Among 10 films that contain nitrogen, a crystal is sought whose density of states near the Fermi level equals 0.58 states/eV per atom to within 0.01 states/eV per atom. Candidates are calculated one after the other with PBEsol in VASP.

Earlier calculations provide the mean nearest-neighbour distance for each candidate, as given in the following table.

| candidate | crystal structure | film | mean nearest-neighbour distance (Å) |
|---|---|---|---|
| TaNb3N4(11-20) | P-6m2 | 7.4 Å | 2.0891 |
| ZrHf2CN2(010) | Imm2 | 4.5 Å | 2.1906 |
| HfN(001) | rock salt | 11.2 Å | 2.2030 |
| HfTaCN(11-20) | R3m | 6.3 Å | 2.1052 |
| HfTiCN(11-20) | R3m | 9.4 Å | 2.0879 |
| Ti2N(001) | I4_1/amd | 13.2 Å | 2.0368 |
| ZrHfCN(11-20) | P3m1 | 8.0 Å | 2.1674 |
| Ti3MoN2(010) | Imm2 | 8.3 Å | 2.0069 |
| HfMoN2(100) | Pnnm | 10.1 Å | 2.1610 |
| HfWCN(11-20) | P3m1 | 5.9 Å | 2.0710 |

Earlier results for films that contain nitrogen show that those with a larger mean nearest-neighbour distance mostly have a lower density of states near the Fermi level. This guides the choice of candidates.

A first calculation for HfWCN(11-20) yields 0.54 states/eV per atom. The result lies below the target. Moving to a smaller mean nearest-neighbour distance, the next candidate is Ti2N(001), at 2.0368 Å, and it gives 0.58 states/eV per atom. This identifies the crystal sought, after two runs.